Al4Bi2O9 (Pbam): the biaxial strain in the (001) plane required for a given minimum direct gap

For Al4Bi2O9 (Pbam), the biaxial strain in the (001) plane was sought at which the minimum direct gap equals 3.21 eV, within 0.01 eV. The answer was obtained from LAK calculations in VASP. Before these calculations, the structures were relaxed with PBEsol. No runs can be made at settings other than -2, -1, 0, +1 and +2 %.

A first run was made at 0 % and gave 3.31 eV. Too high a value was obtained, and one run does not show which way to go. A second run at +2 % gave 3.39 eV.

A straight line through the last two results gives about −2.5 % for the target. The nearest available setting is −2 %, which gave 3.21 eV. The target of 3.21 eV is met within the tolerance, so no further runs were needed.

A complete list of the runs is given below, in chronological order.

| strain (%) | minimum direct gap (eV) |
|---|---|
| 0 | 3.31 |
| 2 | 3.39 |
| −2 | 3.21 |